For SrLa2SnO6 (P2_1/c), the pressure is varied until the mean nearest-neighbour distance is 2.175 Å within 0.001 Å. All runs use PBEsol in GPAW. Runs are possible only at the following settings: 0, 1.5, 3 and 6 GPa.

Starting at 3 GPa gives 2.159 Å.

So far the result is too low, and because pressure usually brings the atoms closer together, the search moves to 0 GPa: 2.175 Å.

That is close enough to the target, so the search stops here.